**Band gap across crystals of four elements: search for a target value**

We search 14 crystals of four elements for a band gap of 3.68 eV, within 0.10 eV, running WC in Quantum ESPRESSO 7.5 on a single candidate at each step. The crystal structures come from a prior relaxation with r2SCAN. We already know the mean atomic mass of each candidate. The values follow.

```
candidate           mean atomic mass (u)
Sr2Ca2InBi (Pmm2)                     97
AlGaIn2As4 (R3m)                      78
Ba3HfTi2O9 (Amm2)                     55
Sr2NbPbO6 (P4/mmm)                    57
Hg7Te5SeS (Cm)                       154
Cd6Te3SeS2 (Cm)                      100
LaFeBi2O6 (R3)                        71
YScSi2O7 (C2)                         27
Na3Ga2Tl3N6 (P-6)                     65
YSc3Al2N6 (Cm)                        30
ZrTiPb2O6 (I4mm)                      65
KLaSiS4 (P2_1/m)                      48
ZnHgTeS (R3m)                        106
LaScAl2O6 (Imm2)                      33
```

Among crystals of four elements, a higher mean atomic mass mostly goes with a smaller band gap, according to earlier results. The search uses this to choose among the candidates.

1. We start with YScSi2O7, which gives 4.69 eV.
2. The result lies above the target. We move to a higher mean atomic mass and take KLaSiS4 (48 u), which yields 2.56 eV.
3. From a straight line through the two latest points, the target lies at a mean atomic mass of about 37 u. Among the rest, LaScAl2O6 with 33 u is closest. It returns 3.66 eV.

This crystal matches the target of 3.68 eV, so no further candidate is needed.